### Finding the biaxial strain in the (001) plane that gives Ta (bcc) the wanted Drude plasma energy

At which biaxial strain in the (001) plane does the Drude plasma energy of Ta (bcc) come to 8.82 eV, within 0.01 eV? Calculations with r2SCAN in the unnamed plane-wave code answer this. Only the settings -1, -0.5, 0, +0.5 and +1 % can be used for the calculations.

A first run at -1 % gives 8.91 eV. The starting setting sat at the edge of what is available, and the value it produced is too high. That leaves only settings on one side. Running 0 % next gives 8.87 eV. The straight line through the last two points crosses the target at about +1.25 %. Running at +1 %, the closest available setting, gives 8.78 eV. Drawing a straight line through the last two results gives about +0.56 % for the target. The closest setting that can be run is +0.5 %. It gives 8.82 eV. The value falls within the tolerance of the target, which completes the search in four runs.